**Screening crystals that contain titanium for a chosen minimum direct gap**

Which of 13 crystals that contain titanium has a minimum direct gap of 0.8 eV, within 0.1 eV? The minimum direct gap is computed one candidate at a time with PBE in Quantum ESPRESSO 7.5.

The mean nearest-neighbour distance of every candidate is already known from previous calculations:

```
candidate          structure  mean nearest-neighbour distance (Å)
Ti2GePbO6               I4mm                                1.952
LiTi2AlO6               Pmm2                                1.802
TiSnSe4                  I-4                                2.442
TiO2                   Fd-3m                                1.815
SrTiO3                   R3m                                2.052
Zr3TiO8                 Amm2                                2.007
TiSiO4               P-42_1m                                1.815
TiO2                    Pa-3                                2.000
TiO2                  P6_222                                1.820
Ti2GeO6                   C2                                1.784
ScTi2AuO6              I-42m                                2.053
SrCaZrTiO6              P4/n                                2.094
CaTiO3      cubic perovskite                                2.102
```

Going by past results for crystals that contain titanium, those with a larger mean nearest-neighbour distance mostly show a smaller minimum direct gap, and the candidate is chosen accordingly.

1. Starting with SrCaZrTiO6: 2.8 eV.
2. Above the target. A larger mean nearest-neighbour distance is tried with TiSnSe4 (2.442 Å), which gives 0.8 eV.

So the answer is TiSnSe4, with 0.8 eV for a target of 0.8 eV, found in two runs.